## Searching crystals that contain copper for a wanted mean nearest-neighbour distance

We look for a crystal with a mean nearest-neighbour distance of 2.4701 Å, within 0.0200 Å. There are 9 crystals that contain copper to choose from. Each candidate is calculated on its own, with CHGNet 0.3.0 in the chgnet package.

The table below lists the known mean atomic mass of each candidate.

\begin{tabular}{lr}
\hline
candidate & mean atomic mass (u) \\
\hline
LaScCuO4 (I4mm) & 44.49 \\
Ti2Cr2CuAgS8 (Imm2) & 44.83 \\
MnCuF4 (Cmmm) & 32.41 \\
CuC6 (P6/mmm) & 19.37 \\
Co6Cu (R-3m) & 59.59 \\
AlCuO2 (R-3m) & 30.63 \\
GaCuO2 (R-3m) & 41.32 \\
InCuO2 (R-3m) & 52.59 \\
Nd2CuO4 (I4/mmm) & 59.43 \\
\hline
\end{tabular}

Which candidate comes next? For crystals that contain copper, earlier results help. A higher mean atomic mass there mostly means a larger mean nearest-neighbour distance.

For AlCuO2, the first candidate, the mean nearest-neighbour distance is 2.0321 Å.

This is too low. So we pick a crystal with a higher mean atomic mass: InCuO2, with 52.59 u. It gives 1.9323 Å.

With InCuO2, we are further from the target than before. The rule of thumb is not exact, and the mean atomic mass is not the whole story. We continue. Since the result is too low, we go to a higher mean atomic mass: Co6Cu, at 59.59 u, gives 2.4662 Å.

This is the crystal we were looking for.